This section determines, by revPBE+D3 calculations in SIESTA, the share of Al replaced by Ga for which the lattice parameter c of Al2O3 (C2/m) is 5.7531 Å, within 0.0100 Å. Runs are restricted to the settings 0, 25, 50, 75 and 100 %.

The initial run is made at 25 % and gives 5.6968 Å. This value is too low, and a single run does not show which way to go. A second run is therefore made at 75 %, giving 5.8202 Å. The straight line through the two most recent points crosses the target at about 48 %. A run at 50 %, the nearest available setting, gives 5.7571 Å. The result 5.7571 Å at 50 % meets the target, and the search ends after three runs.